Finding the biaxial strain in the (010) plane that gives CdSb (Pbca) a wanted volume per atom

We want the volume per atom of CdSb (Pbca) to be 29.475 Å³, within 0.040 Å³, and vary the biaxial strain in the (010) plane to get there. The calculations use PBE in SIESTA. Possible runs are restricted to the settings -3, -2, -1 and 0 %.

The first run, at 0 %, gives 30.395 Å³. So far the result is too high. From physics we know that stretching a crystal usually gives it more volume. Following that, the next run is at −2 %, which gives 29.801 Å³.

From the last two results, a straight line meets the target at roughly −3.1 %. The run at −3 %, the closest available, gives 29.495 Å³. That is close enough to the target 29.475 Å³, and the search ends after three runs.